Adjusting biaxial strain in the (010) plane to reach a target in-plane stress in CuAsS (Pnma)

Goal: find the biaxial strain in the (010) plane at which the in-plane stress of CuAsS (Pnma) equals 0.92 GPa to within 0.10 GPa. Method: PBE calculations in GPAW. The available settings are -1, -0.5, +0.5 and +1 %. Values between them cannot be run.

Run 1 is at -1 % and gives -1.18 GPa. At this point the result is too low. It is known that more stretching needs more tensile stress. Applying this, the next setting is +0.5 %, and the run gives 0.61 GPa.

The target is not yet reached, but the direction is correct. The next setting is +1 %, which gives 1.21 GPa. The search ends without a match. The target of 0.92 GPa lies between the results for the neighbouring settings +0.5 % and +1 %, but neither result is within the tolerance. The closer of the two is +1 %, with 1.21 GPa. A straight line between the two results reaches the target at about +0.76 %.